The objective was a volume per atom of 13.72 Å³ (tolerance 0.01 Å³) for Ga5In3N8 (Pm), adjusted through the biaxial strain in the (001) plane. Runs were done in SIESTA with PW91. Runs were restricted to 0, +0.5, +1 and +1.5 %.

The starting point was +0.5 %. The result was 13.55 Å³. The last result was too low. The next setting, +1 %, was chosen on the side indicated by the fact that stretching a crystal usually gives it more volume. It gave 13.64 Å³.

A straight-line estimate through the last two results gave roughly +1.44 %. Rounded to the nearest available setting, +1.5 %, this yielded 13.73 Å³. The tolerance was met, and the search ended here.